Screening crystals that contain fluorine for a given effective hole mass

I went looking among 12 crystals that contain fluorine for one with an effective hole mass of 1.13 mₑ (tolerance 0.06 mₑ), running GPAW 26.7.0 with r2SCAN+D3(BJ) on one candidate after another. From earlier calculations, the band gap of each candidate is already known:

```
candidate,structure,band gap (eV)
Cs2CdCl2F2,P4/mmm,4.1
K2CdI2F2,P4/mmm,3.1
Na4SrTe2F2,P4/mmm,0.9
BrF3,Cmc2_1,2.6
K2CdBr2F2,P4/mmm,3.6
SnF4,I4/mmm,4.3
PHF2,P2_12_12_1,3.4
SrF2,fluorite,7.7
BaCuSF,P4/nmm,1.9
CaF2,fluorite,8.1
BaCuSeF,P4/nmm,1.7
MgCu2F12,P-4m2,0.5
```

Earlier results for crystals that contain fluorine show that those with a larger band gap mostly have a larger effective hole mass, so I used that to guide my choice.

The first crystal I calculated was SrF2, which gave 2.39 mₑ.

The result exceeded the target, and a candidate with a smaller band gap was chosen, K2CdBr2F2 at 3.6 eV. This gave 0.95 mₑ.

From a linear estimate based on the last two results, the target should be near a band gap of 4.1 eV. The closest remaining candidate is Cs2CdCl2F2, at 4.1 eV, which gave 1.17 mₑ.

That makes this the crystal I was after, matching 1.13 mₑ closely enough.